Here we search 12 crystals of two elements for a density of 10.5 g/cm³. The tolerance is 0.4 g/cm³. We calculate one candidate after the other with LDA in ABINIT. The mean atomic mass is already known for every candidate. Here it is:

```
candidate	structure	mean atomic mass (u)
HgTe	P3_121	164.1
HfO2	rutile	70.2
TiSe	NiAs type	63.4
HfO2	Pca2_1	70.2
MnO	wurtzite	35.5
BP	zinc blende	20.9
Mo2C	P-3m1	68.0
Cu3Pd	P4/mmm	74.3
LaTe	rock salt	133.3
TaN	CsCl type	97.5
AlAu2	I4/mmm	140.3
GaN	wurtzite	41.9
```

We can lean on earlier results for crystals of two elements. In those, crystals with a higher mean atomic mass mostly had a higher density. The choice follows this trend. We begin with TiSe and get 6.5 g/cm³. The result is too low. We move to a higher mean atomic mass and take TaN (97.5 u). It gives 16.5 g/cm³. A linear estimate through the last two points gives a mean atomic mass of about 77.0 u. Among the remaining crystals, Cu3Pd is nearest (74.3 u). We get 10.5 g/cm³. It meets the target within the tolerance. We have found our crystal.